Which of these 9 films with (010) faces has an ionisation energy of 6.24 eV, within 0.06 eV? I calculate the ionisation energy one candidate at a time, with PBEsol in CP2K 2026.2. The geometries come from an earlier r2SCAN relaxation. From previous calculations, the candidates have the following band gaps:

```
candidate,crystal structure,film,band gap (eV)
YScN2(010),C2/m,9.9 Å,0.594
ZnCd2Hg3Te3S3(010),Cm,19.5 Å,0.147
LiHC2O2(010),P-1,14.1 Å,2.956
Nb2O5(010),Pmmn,12.9 Å,1.284
Al2In3As3P2(010),Cm,6.2 Å,0.570
ZrHfO4(010),Pc,15.7 Å,3.830
Ge2Sb2Te5(010),Cm,6.0 Å,0.782
RbK2Cl3(010),Immm,12.7 Å,4.855
Al3SbPN(010),Cm,5.4 Å,0.354
```

Earlier results for films with (010) faces show that those with a larger band gap mostly have a higher ionisation energy. I use this to choose candidates.

Al3SbPN(010) comes first. It gives 5.02 eV. That is below the target. Next is LiHC2O2(010), with a larger band gap of 2.956 eV. Result: 6.25 eV. That is the crystal sought. I needed two runs to find it.